Which of 12 point defects in crystals that contain molybdenum has a change in volume per atom of 3.0 %, within 0.1 %? We calculate the change in volume per atom for one candidate at a time, with rev-vdW-DF2 in VASP 6.6.1. Below is the distance to the site's neighbours of each candidate, as found in earlier calculations.

```
candidate	crystal structure	defect	mean distance to neighbours (Å)
TaMoSeS3	P3m1	16.7% As	2.80
W2Mo2Se7S	P3m1	Ta-doped, cell of 36 atoms	2.58
WMoSe3S	P3m1	Br-doped, cell of 24 atoms	2.64
Ti2WMoTe8	P3m1	P-doped, cell of 36 atoms	2.43
NbMo3Te3Se5	P3m1	20% As	2.55
MoO3	P2_1/m	V-doped, cell of 32 atoms	1.80
WMoSe2S2	P-6m2	25% Fe	2.36
Mo2Te3Se	P-6m2	Cl-doped, cell of 36 atoms	2.56
W3MoTe8	Imm2	6.25% Bi	2.88
Mo2TeSe2S	P3m1	I-doped, cell of 24 atoms	2.76
WMo3Te7S	P3m1	11.1% Bi	3.04
MoTeS	P-6m2	As-doped, cell of 24 atoms	2.58
```

For point defects in crystals that contain molybdenum, earlier results link distance to the site's neighbours and change in volume per atom. Where the distance to the site's neighbours is larger, the change in volume per atom is mostly larger too. This helps us pick candidates.

1. We begin with NbMo3Te3Se5 with 20% As and obtain −1.1 %.
2. The value is below the target. Next comes WMo3Te7S with 11.1% Bi, whose distance to the site's neighbours is larger at 3.04 Å. The result is 3.0 %.

This crystal meets the target of 3.0 %. The search ends after two runs.